**Crystals of four elements with a chosen transverse speed of sound**

This entry searches 8 crystals of four elements for one with a transverse speed of sound of 3.335 km/s, within 0.070 km/s. Each candidate is calculated in turn with PBEsol in VASP 6.6.1. The table below lists the mean nearest-neighbour distance of each candidate, taken from earlier calculations.

```
candidate         mean nearest-neighbour distance (Å)
CaLi4MgSi2 (R3m)                                 2.66
Al2GaBAs4 (Pmm2)                                 2.34
Hg3TeSeS (Imm2)                                  2.65
K2MgZnF6 (Fm-3m)                                 2.16
YScAl2N4 (C2/m)                                  2.11
Si3Ge2SnN8 (C2)                                  1.77
AlGa2InS6 (R3)                                   2.40
Al2InP2N (Imm2)                                  2.10
```

In earlier results for crystals of four elements, the ones with a larger mean nearest-neighbour distance mostly had a lower transverse speed of sound. This serves as a guide for the search.

The first crystal calculated is YScAl2N4. Its transverse speed of sound is 4.927 km/s. Since the result is above the target, a crystal with a larger mean nearest-neighbour distance comes next. Hg3TeSeS, at 2.65 Å, gives 1.314 km/s. A linear estimate from the last two results points to a mean nearest-neighbour distance of about 2.35 Å. Al2GaBAs4, at 2.34 Å, is the nearest of those left, and its result is 3.282 km/s. The result falls within the tolerance, so this crystal is the answer and no more candidates need checking.